Using MACE-MPA-0 in MACE 0.3.16, we calculate the bulk modulus of 11 crystals of space group P-1 that contain oxygen one after the other until one of them comes within 7.00 GPa of 72.48 GPa.

The table below gives the formation energy for each candidate, taken from earlier calculations.

```
candidate      formation energy (eV/atom)
BiSbP2O10                           -1.79
Zr2SiSnO8                           -2.78
CaCd3C4O12                          -1.73
Rb4GeO4                             -1.71
ZnAl3GaCdO8                         -2.32
Y5Al3O12                            -3.44
Hf2SiSnO8                           -2.84
MgZnH4Se2O10                        -1.32
Ba2NaCu2AgO4                        -1.50
TiTa2NbO8                           -2.85
Ca2MgAs2H4O10                       -2.02
```

In crystals of space group P-1 that contain oxygen, as earlier results show, the bulk modulus mostly decreases as the formation energy becomes higher. This served as our guide in the search.

We start with Y5Al3O12, which gives 168.12 GPa. The result is above the target. We therefore pick Zr2SiSnO8, whose formation energy is higher at -2.78 eV/atom, and obtain 196.76 GPa. Against expectation, Zr2SiSnO8 took us further from the target. The formation energy is clearly not the only factor, so we keep searching. Since the value is too high, the next choice is Rb4GeO4, with a higher formation energy of -1.71 eV/atom. Its result is 30.98 GPa. A linear estimate from the last two results gives a formation energy of about -1.98 eV/atom. The closest remaining candidate is Ca2MgAs2H4O10, at -2.02 eV/atom. It gives 75.85 GPa. That matches the target of 72.48 GPa, and the search stops after four runs.